Which of 11 crystals that contain caesium has a volume per atom of 23.79 Å³, to within 0.80 Å³? I answer it with r2SCAN in VASP, one candidate after another. I start from the known mean atomic mass of the candidates, listed here.

```
candidate                  mean atomic mass (u)
CsCaIBr2 (P4/mmm)                          91.9
Cs2CdHgBr6 (Fm-3m)                        105.8
CsCl (CsCl type)                           84.2
CsNaNb2O6 (P4/mmm)                         43.8
Cs2K3AgTeO2 (P-4m2)                        72.3
Cs3Mg3Br5Cl4 (P-1)                         67.5
Cs2SnBr3Cl3 (R3m)                          81.2
CsCuO (I4/mmm)                             70.8
Cs2SBrF6 (Fm-3m)                           49.2
CsLiZnF4 (P4/mmm)                          40.2
CsNbS3 (cubic perovskite)                  64.4
```

I let earlier results for crystals that contain caesium guide the choice. In those, the volume per atom is mostly larger where the mean atomic mass is higher. CsCaIBr2 goes first, at 40.61 Å³. Since the result lies above the target, I pick Cs2SBrF6, whose mean atomic mass is lower at 49.2 u. It gives 21.47 Å³. Too low, so I move to a higher mean atomic mass. CsNbS3 has 64.4 u and comes out at 23.93 Å³. That is within the tolerance, so this is the crystal the search was for.